Which of 14 crystals that contain indium has a band gap of 1.32 eV, within 0.10 eV? The band gap is calculated with HSE06@PBE in GPAW, one candidate at a time. Prior to these calculations, all structures had been relaxed with PBEsol. Candidates and their mean atomic masses, known in advance:

```
candidate           mean atomic mass (u)
Ga4In2As3P3 (Cm)                      69
AlGa2InAsP3 (Imm2)                    56
Mg3In2GeO8 (Cm)                       36
InAsOF5 (C2/m)                        38
Ga2InBP4 (Pm)                         49
Al2GaInN4 (P-42m)                     37
MgIn2S4 (spinel)                      55
Al3InN4 (P6_3mc)                      31
Na5InS4 (P2_1/m)                      36
InBN2 (R-3m)                          38
YInN2 (R-3m)                          58
Al4GaInP6 (C222)                      40
GaIn3C6N12 (R3)                       30
GaInF6 (R-3)                          37
```

In earlier results for crystals that contain indium, the band gap is mostly smaller where the mean atomic mass is higher. This was taken as a guide for the search among crystals that contain indium.

MgIn2S4 is calculated first: 2.70 eV. Too high. Next is Ga4In2As3P3, whose mean atomic mass is higher (69 u). Result: 1.32 eV. With this result the search ends, since this crystal is the one being looked for.